### Search among crystals of 5 elements for a given band gap

Target: a band gap of 0.60 eV, within 0.10 eV. Candidates: 9 crystals of 5 elements. Method: PBEsol+D3(BJ) in GPAW, one candidate at a time. The crystal structures were relaxed with PBEsol before these calculations.

The table lists the mean atomic mass of each candidate. These values are already known.

| candidate | structure | mean atomic mass (u) |
|---|---|---|
| Mg2HgTeSeS | Pm | 81.31 |
| Zn2Cu4GeSnSe8 | C2 | 75.50 |
| AlIn2TlSbAs3 | Cm | 100.94 |
| BaCSNCl | P2_1/m | 46.17 |
| NaLiIn4Ag2S8 | C2 | 60.09 |
| Al4In6SbAs8P | P1 | 77.45 |
| Mg2ZnAl3Sb3Te3 | Cm | 78.58 |
| MgAl2Ga2CdO8 | Imm2 | 32.72 |
| Ga2In4SbAs2P3 | Cm | 80.27 |

Earlier results for crystals of 5 elements show that those with a higher mean atomic mass mostly have a smaller band gap. This guides the choice. First candidate: Mg2ZnAl3Sb3Te3. Result: 1.39 eV. The result is above the target. Next is Mg2HgTeSeS, whose mean atomic mass is higher, at 81.31 u. It gives 0.56 eV. This is the one that was looked for. The search stops after two runs.